Calculations with HSE06@PBE in GPAW are used to find the biaxial strain in the (100) plane that brings the band gap of SnSiO4 (C2) to 4.135 eV, within 0.010 eV. Relaxation of the crystal structures had been done with PBE before the present calculations. Calculations can be done at -1.5, 0, +1.5 and +3 % and at no other setting.

The search begins at -1.5 %, with a result of 4.191 eV. A value that is too high at the outermost setting leaves a single direction open. The search therefore continues with +1.5 % and obtains 4.060 eV. A straight line through the last two runs reaches the target at about -0.2 %. The nearest setting available is 0 %, which gives 4.135 eV. This agrees with 4.135 eV to within the tolerance, and the search is complete.